## Finding a crystal with a wanted band gap among crystals that contain sulfur

Here we look for a crystal with a band gap of 2.826 eV, within 0.100 eV, among 12 crystals that contain sulfur. One candidate at a time is calculated with r2SCAN+D3(BJ) using GPAW. One detail to keep in mind is that the crystal structures were relaxed with PBEsol before these calculations were made.

To guide the choice, the table below gives the known mean atomic mass for every candidate.

```
candidate	structure	mean atomic mass (u)
BaS	rock salt	85
Cd2HgSeS2	P3m1	95
Ca4SO3	Pm-3m	30
ZnS	wurtzite	49
Mg3Cd3Se5S	P3m1	70
CaS	rock salt	36
Ag3AsS3	R3c	71
KLiS	P4/nmm	26
ZnHg3TeSe2S	Pm	123
BeHgS2	P6_3mc	68
CdHgS2	P6_3mc	94
Na2Li2SO	R-3m	18
```

For crystals that contain sulfur, earlier results show a common pattern: when the mean atomic mass is higher, the band gap is mostly smaller. Let's use that to pick candidates. To start, we calculate CdHgS2 and obtain 0.628 eV. That falls short, so the next candidate is CaS, with a lower mean atomic mass of 36 u. Its result is 2.746 eV. Here we have found the crystal we wanted, after two runs.